Adjusting the thickness of a film with (10-10) faces to obtain a given density of states near the Fermi level in Nb2C (CdI2 type)

This section describes how I searched for the thickness of a film with (10-10) faces at which the density of states near the Fermi level of Nb2C (CdI2 type) equals 0.58 states/eV per atom within 0.02 states/eV per atom, with calculations at the PBE level in Quantum ESPRESSO. Only 5.4, 10.9, 16.3 and 21.7 Å can be used as settings.

A first run at 16.3 Å results in 0.63 states/eV per atom.

This is above the target, and a single run does not show which way to go, so I made a second run at 10.9 Å. It gives 0.70 states/eV per atom.

That moved the result away from the target, so the next run was on the other side, at 21.7 Å. It yields 0.59 states/eV per atom.

This falls within the tolerance, which ends the search after three runs.

Below, each run mentioned in the text appears in the order in which I performed it.

```
thickness (Å)  DOS within 0.2 eV of the Fermi level (states/eV per atom)
16.3                                                                0.63
10.9                                                                0.70
21.7                                                                0.59
```